Sought: a crystal, out of 12 crystals of four elements, whose formation energy is within 0.10 eV/atom of -2.65 eV/atom. Method: MACE-MPA-0. Program: MACE 0.3.16. One candidate per run. The candidates and their volume per atom, taken from earlier calculations:

\begin{tabular}{lrr}
\hline
candidate & structure & volume per atom (Å³) \\
\hline
AlAgSeS & I2\_12\_12\_1 & 23.52 \\
CdSn2Pb3S6 & Cmmm & 25.50 \\
SrCaTi2O6 & P4mm & 12.18 \\
Fe2SbAsS2 & P-1 & 15.46 \\
NbSi4Ge4C & R3m & 19.32 \\
Sr4RhSbO8 & C2/m & 14.77 \\
Tl9SbAs2S9 & P3m1 & 29.24 \\
Zr2HfSnO8 & P-4m2 & 11.65 \\
CdCuC2O6 & R-3 & 10.82 \\
CaLaInO4 & I4mm & 15.22 \\
AlGa5Sb3As3 & P3m1 & 26.63 \\
LiCuBi2S6 & R3 & 21.72 \\
\hline
\end{tabular}

Among crystals of four elements, a larger volume per atom mostly goes with a higher formation energy, according to earlier results. The choice of the next candidate follows this trend.

First, SrCaTi2O6 is calculated, giving -3.27 eV/atom. The result is too low. CaLaInO4, with a larger volume per atom of 15.22 Å³, follows and gives -2.62 eV/atom. This is within the tolerance of the target, so this crystal is the one sought.